This record addresses the following question: which of 11 crystals of three elements has a volume per atom of 27.8 Å³, within 0.9 Å³? The volume per atom is calculated for one candidate at a time with PBE in ABINIT.

The mean atomic mass, known for all candidates, is given in the table below.

```
candidate         structure  mean atomic mass (u)
Li4BrCl3              Pm-3m                    27
BaIF                 P4/nmm                    94
GaIn3N4                P3m1                    59
RbAlO2                Fd-3m                    36
MgSiP2                 P3m1                    29
AlIn3As4               Pmm2                    84
K2PtI6                Fm-3m                   115
CsPbCl3    cubic perovskite                    89
SrMgCl4              Cmc2_1                    42
MgSiO3                  R3c                    20
Hg4SeS3               P-43m                   122
```

Among crystals of three elements, a higher mean atomic mass has mostly gone with a larger volume per atom in earlier results, and the search uses this as a guide.

For Li4BrCl3, the first crystal calculated, the volume per atom is 18.2 Å³.

This result is too low. A crystal with a higher mean atomic mass is therefore next. This is GaIn3N4, with a mean atomic mass of 59 u. It gives 15.0 Å³.

GaIn3N4 moved the result away from the target, showing that the mean atomic mass is not all that matters. Since the result is below target, K2PtI6 is chosen for its higher mean atomic mass of 115 u. It gives 41.3 Å³.

On a straight line through the last two points, the target corresponds to a mean atomic mass of approximately 86 u. The nearest remaining crystal, AlIn3As4 (84 u), gives 28.0 Å³.

This crystal is the one that was sought, and the search ends here.